This section asks which pressure gives SrSnBr4 (P4/nmm) a mean nearest-neighbour distance of 2.902 Å, within 0.002 Å. Each run is an r2SCAN+rVV10 calculation in VASP 6.6.1. The choice is restricted to the settings 0, 1, 2, 3 and 4 GPa, since runs are possible at these values only.

We start at 0 GPa, which gives 2.943 Å. It is well established that pressure usually brings the atoms closer together. With the current value too high, the sensible next choice is 1 GPa, and it yields 2.931 Å. A straight line through the last two runs reaches the target at about 3.4 GPa. The nearest available setting is 3 GPa, which gives 2.912 Å. A linear estimate through the two most recent results points to about 4.1 GPa. At 4 GPa, the nearest setting available, we get 2.903 Å. This meets the tolerance, and the search ends here, having taken four runs in total.